**Screening crystals of three elements for a target volume per atom**

Using VASP with PBE+D3, I went through 16 crystals of three elements one at a time to find one with a volume per atom of 17.867 Å³, within 0.700 Å³. For reference, the mean atomic mass of each candidate, known beforehand:

```
candidate,mean atomic mass (u)
Al2AsP (R3m),39.96
GaAl3As4 (P-43m),56.29
Mg3ZnSe4 (Cmmm),56.77
LiAsSe2 (P4/mmm),59.95
InB3As4 (P-43m),55.87
GaAlAs2 (P-4m2),61.64
B2SbP (R3m),43.59
Cu2TeS (P4mm),71.69
Cd3Br4F2 (I4/mmm),77.20
Bi2Te2Se (R-3m),150.43
MgZnO2 (Cmmm),30.42
BiSbTe3 (P2/m),142.71
LaHS (P4/nmm),57.33
Zn2CuAu (Heusler),97.82
Zn2SeS (P3m1),60.45
GaIn3As4 (P-43m),89.23
```

Earlier results for crystals of three elements show that those with a higher mean atomic mass mostly have a larger volume per atom as well. That guides which candidate to try.

Candidate 1 is Cd3Br4F2, with a volume per atom of 30.560 Å³. The result is above the target, so the next candidate should have a lower mean atomic mass. MgZnO2 has 30.42 u and comes out at 12.620 Å³. The last two results, joined by a straight line, point to a mean atomic mass of about 44.10 u. Among the candidates left, B2SbP is nearest, with 43.59 u, and gives 14.762 Å³. A straight line through the last two results puts the target at a mean atomic mass of about 62.68 u. Among the remaining candidates, GaAlAs2 comes nearest, at 61.64 u. It gives 23.200 Å³. A linear estimate from the two most recent results suggests a mean atomic mass of approximately 50.23 u. The nearest remaining candidate is InB3As4, with 55.87 u, which yields 17.229 Å³. This result fits, so this crystal is the answer and the search ends.